## Shear modulus across crystals that contain chromium: search for a target value

This search goes through 16 crystals that contain chromium, calculating the shear modulus of each in turn with PET-OMat-S in UPET, until one reaches 63 GPa within 7 GPa. From earlier calculations, each candidate has a known mean nearest-neighbour distance:

<table>
<tr><th>candidate</th><th>structure</th><th>mean nearest-neighbour distance (Å)</th></tr>
<tr><td>MnCr3GaSn</td><td>P4mm</td><td>2.50</td></tr>
<tr><td>CrIn2FeCu4</td><td>R-3m</td><td>2.64</td></tr>
<tr><td>CrFeB8</td><td>P2/m</td><td>1.78</td></tr>
<tr><td>CrMoB4</td><td>P-6m2</td><td>1.90</td></tr>
<tr><td>Nb2CrCo3</td><td>P6_3/mmc</td><td>2.51</td></tr>
<tr><td>CrFeBAs</td><td>Pmn2_1</td><td>2.12</td></tr>
<tr><td>NbCrN2</td><td>R-3m</td><td>2.10</td></tr>
<tr><td>CrCoB8</td><td>P2/m</td><td>1.79</td></tr>
<tr><td>CrAl5</td><td>R-3c</td><td>2.69</td></tr>
<tr><td>Ti4Ta2CrAlC4</td><td>P-6m2</td><td>2.25</td></tr>
<tr><td>Nb3Cr3Ga2</td><td>Pmm2</td><td>2.48</td></tr>
<tr><td>CrFeB</td><td>Fmmm</td><td>2.15</td></tr>
<tr><td>MgCrN2</td><td>P6_3/mmc</td><td>2.03</td></tr>
<tr><td>CrWMo6N8</td><td>Pm</td><td>2.14</td></tr>
<tr><td>Ti2CrSiC4</td><td>P3m1</td><td>1.95</td></tr>
<tr><td>Zr2Ta3CrN6</td><td>P3m1</td><td>2.21</td></tr>
</table>

Guiding the choice is a trend from earlier results for crystals that contain chromium: those with a larger mean nearest-neighbour distance mostly have a lower shear modulus. First up: Nb3Cr3Ga2, with a shear modulus of 72 GPa. With the value too high, Nb2CrCo3 is tried next for its larger mean nearest-neighbour distance of 2.51 Å. Result: 97 GPa. The result for Nb2CrCo3 moved away from the target, against the rule of thumb, so mean nearest-neighbour distance is not all that counts. The search goes on. Since the result exceeds the target, CrAl5 follows, with a larger mean nearest-neighbour distance of 2.69 Å, and yields 66 GPa. The search ends here, after three runs: this crystal meets the target, 63 GPa.